**Search for the pressure that gives GeTe (R3m) the wanted maximum zone-centre phonon frequency without LO shift**

Calculations with LDA (SIESTA) were used to establish which pressure brings the maximum zone-centre phonon frequency without LO shift of GeTe (R3m) to 121.9 cm⁻¹, with a tolerance of 1.0 cm⁻¹. Only the settings 0, 1.5, 3 and 6 GPa were accessible in the calculations.

Starting at 0 GPa, the calculation yields 126.3 cm⁻¹. The first run was made at one end of the available range, and its result was too high. Only settings on one side of it therefore remain, and the next run uses 3 GPa, which gives 119.0 cm⁻¹. Joining the last two runs by a straight line gives an estimate of about 1.8 GPa, and the closest setting that can be used, 1.5 GPa, gives 121.9 cm⁻¹. The result meets the target of 121.9 cm⁻¹ within the tolerance, which ends the search.